# Screening crystals of space group R3m for a specified density

Task: search 11 crystals of space group R3m for a density of 4.027 g/cm³ within 0.200 g/cm³, running PBE in SIESTA 5.4.2 for one candidate at a time. Each candidate's mean atomic mass is available from the start:

| candidate | mean atomic mass (u) |
|---|---|
| MgIrSb2 | 115 |
| Cd4HgSe4S | 100 |
| Hg4Te2SeS | 146 |
| AlGa3SbP3 | 56 |
| Cd4Te2SeS | 102 |
| Sc2GaPt8Sb | 154 |
| ZnHg4Te3S2 | 131 |
| Zn4Te2SeS | 78 |
| TiWMoC2 | 70 |
| Ga2SbP | 73 |
| In5As4N | 89 |

Use the trend found earlier for crystals of space group R3m: a higher mean atomic mass mostly means a higher density. The search begins with Zn4Te2SeS, giving 5.154 g/cm³. Since the value is too high, Ga2SbP follows, its mean atomic mass being lower at 73 u. It yields 4.694 g/cm³. Too high, so the next pick has a lower mean atomic mass: TiWMoC2, 70 u, giving 9.921 g/cm³. TiWMoC2 goes the wrong way, contrary to the rule of thumb. So mean atomic mass is not the whole story. We go on. To bring the value down, we choose a lower mean atomic mass. AlGa3SbP3 has 56 u and gives 3.994 g/cm³. This is the crystal sought, found after four runs.